This section follows a search among 13 crystals of space group C222 that contain arsenic for a shear modulus of 40.83 GPa, within 3.00 GPa, in which the candidates are calculated one at a time with PET-OMat-S in UPET.

The volume per atom of each candidate is already known from earlier calculations and is listed in the following table.

```
candidate,volume per atom (Å³)
Al2SbAs,26.7
Al4GaInAs6,24.5
Ta3Si4As2,15.4
Al4Cu2AsPSe4,22.1
AlGa5As6,23.8
Ga6AsP5,21.3
Cr3Si4As2,13.0
Al6BiSbAs4,26.1
Al3As2P,22.6
In3AsP2,27.5
AlGaIn4As2P4,25.4
Nb3Si4As2,15.5
Al6AsP5,21.3
```

Earlier results for crystals of space group C222 that contain arsenic show that those with a larger volume per atom mostly have a lower shear modulus. This guides the choice among the candidates. Taking Ga6AsP5 as the first candidate, we obtain a shear modulus of 47.46 GPa. This is too high, so a crystal with a larger volume per atom comes next: Al3As2P, whose volume per atom is 22.6 Å³. It gives 41.58 GPa. The value lies within the tolerance, so this is the crystal the search was meant to find.